Screening crystals that contain cadmium by longitudinal speed of sound

This search goes through 10 crystals that contain cadmium looking for a longitudinal speed of sound of 4.81 km/s within 0.04 km/s. The longitudinal speed of sound of each candidate comes from a separate Stillinger-Weber calculation in LAMMPS 22 Jul 2025.

We already have the mean atomic mass of all candidates. Here it is:

| candidate | structure | mean atomic mass (u) |
|---|---|---|
| Cd3HgTe3S | Cm | 119.08 |
| Cd4TeSeS2 | I-42m | 90.04 |
| Zn3CdSe3S | R3m | 72.19 |
| Cd2HgSe2S | Imm2 | 102.57 |
| ZnCd4Se4S | Cm | 86.30 |
| CdHgSeS | Pmm2 | 106.01 |
| Zn2CdSe3 | P3m1 | 80.01 |
| Zn2CdHgS4 | Cm | 71.50 |
| ZnCdHgS3 | Cm | 79.09 |
| CdHgS2 | P6_3mc | 94.28 |

Previous results for crystals that contain cadmium show longitudinal speed of sound mostly decreasing as mean atomic mass increases, so the candidates are chosen with that in mind. For Cd4TeSeS2, the first candidate, we get 4.22 km/s. That is too low, so we move to a crystal with a lower mean atomic mass: Zn2CdHgS4, at 71.50 u. It gives 4.87 km/s. The last two results, joined by a straight line, point to a mean atomic mass near 73.21 u. Running Zn3CdSe3S, whose mean atomic mass of 72.19 u is the nearest among those left, gives 4.82 km/s. The result lies within the tolerance, which makes this crystal the answer.